The problem is to find which of 11 crystals of space group P-1 has a density of 3.266 g/cm³, within 0.100 g/cm³. The density is calculated with PET-MAD-S 1.6 in UPET 0.3.1, for one candidate at a time.

We have at our disposal the mean atomic mass of each candidate, listed in the table below.

```
candidate,mean atomic mass (u)
AgSnF6,42.6
TaVCdO6,48.9
Ca4ZrHf3Te12,115.9
LuAgSb4O12,53.4
AgSiF6,31.2
Sn2Sb2Te5,124.3
Ta2NbWS8,74.6
HfSiGeSnO8,43.8
NaNbH3O,22.5
TaNbW2Si8,72.2
CsKAs2F12,34.4
```

Earlier results for crystals of space group P-1 show that those with a higher mean atomic mass mostly have a higher density as well. This guides the choice of the next candidate.

1. We begin with Ta2NbWS8, for which the calculation gives 6.530 g/cm³.
2. This is too high, so a crystal with a lower mean atomic mass is taken next: AgSiF6, with a mean atomic mass of 31.2 u. It gives 4.266 g/cm³.
3. The value lies above the target, which points to a crystal with a lower mean atomic mass. For NaNbH3O, with 22.5 u, the result is 3.251 g/cm³.

This crystal is therefore the one sought, and the search ends here.